### Adjusting pressure to reach a given mean nearest-neighbour distance in WMoS2O2 (P-6m2)

For WMoS2O2 (P-6m2), the pressure giving a mean nearest-neighbour distance of 2.2177 Å, within 0.0007 Å, is located through PBE+D3(BJ) calculations in the unnamed code. The available settings are limited to 0, 2, 4 and 6 GPa. No other values can be run.

At 0 GPa, the result is 2.2317 Å.

The value is too high. Since pressure usually brings the atoms closer together, the next run uses 4 GPa, which gives 2.2222 Å.

A straight-line estimate gives about 5.9 GPa. The nearest setting, 6 GPa, yields 2.2179 Å.

This is close enough to 2.2177 Å. The search is complete.

The table below lists all runs described above, in the order in which they were made.

```
pressure (GPa),mean nearest-neighbour distance (Å)
0,2.2317
4,2.2222
6,2.2179
```